For VWO4 (Cmmm), the strain along [100] under uniaxial stress that brings the uniaxial stress to 12.9 GPa within 1.0 GPa was sought through calculations with WC in SIESTA. Calculations can be performed only at the following settings: -2.4, -1.2, +1.2 and +2.4 %.

The calculation at +1.2 %, the first of the series, gave 6.4 GPa.

Because more stretching needs more tensile stress, a value that is too low indicates on which side the next setting should lie. Accordingly, +2.4 % was tried, with a result of 12.4 GPa.

This result is within the tolerance, so the search was concluded.